The aim was to find the biaxial strain in the (001) plane at which FeCu2SiTe4 (Fmm2) attained a mean nearest-neighbour distance of 2.5956 Å within 0.0004 Å. Calculations were performed with SevenNet-0 in SevenNet. Only the settings -0.8, 0, +0.8 and +1.6 % were available for the calculations.

The starting point was 0 %, with a result of 2.5924 Å. The result was too low, so the next setting was taken on the side indicated by the relation that stretching a crystal usually moves its atoms apart. +1.6 % was then calculated, giving 2.5976 Å. A linear estimate based on the last two runs gave about +0.98 %, and the next calculation was made at the nearest setting, +0.8 %. It gave 2.5954 Å. This value fell within the tolerance, so the search was concluded after three runs.